Let us ask at what biaxial strain in the (001) plane the mean nearest-neighbour distance of SiGe2SnO8 (P-1) equals 1.854 Å, allowing a tolerance of 0.001 Å. The answer comes from calculations with PBEsol, made in CP2K 2026.2. Calculations are available only at the following settings: -0.5, 0, +0.5 and +1 %.

The search starts at 0 %, where the calculation gives 1.857 Å.

The value so far is too high. Since stretching a crystal usually moves its atoms apart, the next setting lies on the side that corrects this, and it is -0.5 %. It gives 1.854 Å.

The target of 1.854 Å is thus met within the tolerance, and the search ends.